## Picking a crystal from crystals that contain lead by its shear modulus

Among 12 crystals that contain lead, the search looks for one whose shear modulus comes to 23.8 GPa, give or take 3.0 GPa, calculating candidates one by one with SevenNet-0 in SevenNet 0.13.0.

Previous calculations supply the starting point here, namely the mean nearest-neighbour distance of each candidate:

| candidate | mean nearest-neighbour distance (Å) |
|---|---|
| Cu2SnPbTe4 (I-4) | 2.70 |
| YbPbTe2 (R-3m) | 3.21 |
| SrTi2PbO6 (I4mm) | 2.03 |
| Ge4Sn3Pb (Amm2) | 2.69 |
| FeCo2Pb (Heusler) | 2.63 |
| NbAlPb2O6 (P4/mmm) | 2.11 |
| Ba2TiPbO6 (Amm2) | 2.15 |
| YPbPS (P4/mmm) | 2.90 |
| CdPbSe2 (P4/mmm) | 3.00 |
| Pb6Se5O (C2/m) | 2.85 |
| PbTiO3 (cubic perovskite) | 2.15 |
| ZrHfPb2O6 (R3m) | 2.13 |

The choice is guided by a trend seen in earlier results for crystals that contain lead: those with a larger mean nearest-neighbour distance mostly have a lower shear modulus.

First in line is ZrHfPb2O6, with a calculated shear modulus of 51.2 GPa.

Being too high, the result points towards a larger mean nearest-neighbour distance, so Ge4Sn3Pb is tried next. Its mean nearest-neighbour distance is 2.69 Å, and it yields 10.3 GPa.

Joining the last two results with a straight line points to a mean nearest-neighbour distance of about 2.51 Å. Among those still untried, FeCo2Pb (2.63 Å) is nearest, and its result is 23.0 GPa.

That is within the tolerance, so this crystal is the one the search was looking for, found after three runs.